Search for the biaxial strain in the (001) plane that gives LuAl3 (Cu3Au type) a target density

At which biaxial strain in the (001) plane does LuAl3 (Cu3Au type) have a density of 5.96 g/cm³? A deviation of up to 0.01 g/cm³ is accepted. The search uses PBEsol calculations run in VASP. The set of accessible settings is limited to -1, 0, +1 and +2 %.

Run 1: 0 %. Result: 5.88 g/cm³. The last result was too low. It follows from physics that stretching a crystal usually lowers its density. The search accordingly proceeds to -1 %. The run gives 5.97 g/cm³. The condition is fulfilled. No further runs are needed.